We seek the biaxial strain in the (0001) plane at which Co2Ni3Cu2 (R3m) has a mean nearest-neighbour distance of 2.4605 Å, to within 0.0030 Å, and determine it with EAM calculations in LAMMPS. For this question the available settings are -3, -2, -1 and 0 %, and the answer must be drawn from among them.

At 0 %, the starting point, the result is 2.4959 Å. It helps here to recall that stretching a crystal usually moves its atoms apart. The value obtained so far is too high, so the next run uses -1 %, on the side this indicates, and yields 2.4863 Å. A straight line through the last two runs reaches the target at about -3.7 %. The nearest setting available is -3 %, which gives 2.4361 Å. By a linear estimate from the two latest runs the target lies at about -2.0 %, so the next run is made at -2 %, the nearest setting available. It gives 2.4612 Å. This is close enough to the target, and no further run is needed.